### Determination of the biaxial strain in the (001) plane at which NiPdGe2 (Pmc2_1) attains a target density

The aim was to find the biaxial strain in the (001) plane for which the density of NiPdGe2 (Pmc2_1) equals 8.76 g/cm³ to within 0.02 g/cm³. To this end, PET-MAD-S 1.6 calculations were run with UPET. Only the settings -4.5, -3, -1.5 and 0 % can be used for the runs.

The search was started at -3 %. The result was 8.97 g/cm³.

So far the result is too high. It is known that stretching a crystal usually lowers its density. Accordingly, -1.5 % is chosen as the next setting, and 8.87 g/cm³ is obtained.

A straight line through the last two runs reaches the target at about +0.1 %. The nearest available setting, 0 %, was used next and gave 8.75 g/cm³.

The tolerance is met, and the search is concluded with three runs in total.